# Screening crystals that contain nitrogen by band gap

Among 13 crystals that contain nitrogen, one with a band gap of 0.860 eV to within 0.100 eV is sought. Each candidate in turn is calculated with WC in ABINIT. The geometries come from an earlier relaxation with r2SCAN. The following table gives the known mean atomic mass of every candidate.

| candidate | mean atomic mass (u) |
|---|---|
| Sc2AlIn3N6 (P2/m) | 45.4 |
| LiN3 (C2/m) | 12.2 |
| GaBPN (Pmn2_1) | 31.4 |
| ZnSnN2 (Pna2_1) | 53.0 |
| ZrMoCN (P3m1) | 53.3 |
| AlGaPN (Pmn2_1) | 35.4 |
| Hf2GeN4 (P-3m1) | 69.4 |
| KN3 (R-3m) | 20.3 |
| TiMoCN (P3m1) | 42.5 |
| Ta4NbN5 (P-6m2) | 88.7 |
| YSc2InN4 (I-4m2) | 43.7 |
| ZrHfMo2N4 (Pmm2) | 64.7 |
| GaAl3N4 (P-43m) | 25.8 |

The choice of candidates rests on earlier results for crystals that contain nitrogen: in these, a higher mean atomic mass usually comes with a smaller band gap. First, ZrHfMo2N4 is calculated. Its band gap comes out as 0.000 eV. Too low a result calls for a lower mean atomic mass. The choice falls on ZrMoCN, whose mean atomic mass is 53.3 u, and it gives 0.000 eV. Since the value is too low, TiMoCN is chosen next for its lower mean atomic mass of 42.5 u. It yields 0.000 eV. The value falls short of the target, so the search moves to a lower mean atomic mass, taking GaBPN (31.4 u). Its result is 0.910 eV. This crystal meets the target, and the search ends after four runs.